Take 14 crystals that contain antimony. We look for a volume per atom of 30.1 Å³, with a tolerance of 0.7 Å³. We calculate one crystal after another with MACE-MPA-0 in MACE.

We do know the mean atomic mass of every candidate. The table lists it:

\begin{tabular}{lr}
\hline
candidate & mean atomic mass (u) \\
\hline
PbSbO2 (P6\_3/mmc) & 90.24 \\
AlIn2BSb4 (Cm) & 94.31 \\
BSbO4 (P6\_422) & 32.76 \\
Ce2Sb (I4/mmm) & 134.00 \\
GaInSb2 (R3m) & 107.02 \\
AlGa2Sb2As (Imm2) & 80.81 \\
ZrNi2Sb (P6\_3/mmc) & 82.59 \\
Al3Sb2As4P (Imm2) & 65.51 \\
Al4Sb2AsP (I-4) & 57.17 \\
Ca4Sb2O (I4/mmm) & 59.98 \\
AlSbAs2 (P-4m2) & 74.65 \\
GaPd2Sb (Pmn2\_1) & 101.08 \\
Ga2In5Sb7 (R3m) & 111.85 \\
SrCaSb4O12 (P-31m) & 44.82 \\
\hline
\end{tabular}

Here is a rule of thumb for crystals that contain antimony. When the mean atomic mass is higher, the volume per atom is mostly larger, too. Earlier results support this, and we use it to choose.

The first candidate is ZrNi2Sb. Its volume per atom comes out at 16.1 Å³. The result is too low, so the next mean atomic mass should be higher. Ga2In5Sb7 has 111.85 u. It gives 34.3 Å³. A linear estimate from the last two points says the mean atomic mass should be about 105.10 u. The closest remaining candidate is GaInSb2, with 107.02 u. Its result is 33.0 Å³. Too high. We move to AlIn2BSb4, whose mean atomic mass is lower at 94.31 u. That gives 29.9 Å³. This meets 30.1 Å³ within the tolerance. So the search has found its crystal.